For Zr3TiO8 (I-42m), we want to find the biaxial strain in the (001) plane at which the band gap comes to 3.41 eV, within 0.01 eV. We answer this with calculations using PBEsol in VASP 6.6.1. Only the following settings are open to us for calculations: -0.8, 0, +0.8 and +1.6 %. Any answer must come from one of these.

We begin at 0 %. This first run gives 3.38 eV. We are too low so far. A single run does not show which way to go, so a second run at +1.6 % is needed. It gives 3.28 eV. If we draw a straight line through the last two results, it meets the target at roughly −0.48 %. We take the closest available setting, −0.8 %, and get 3.41 eV. Because this is within the tolerance, the search is finished after three runs.

It helps to see all the runs side by side, so they are summarized below in the order in which they were done.

```
strain (%)  band gap (eV)
0                    3.38
1.6                  3.28
−0.8                 3.41
```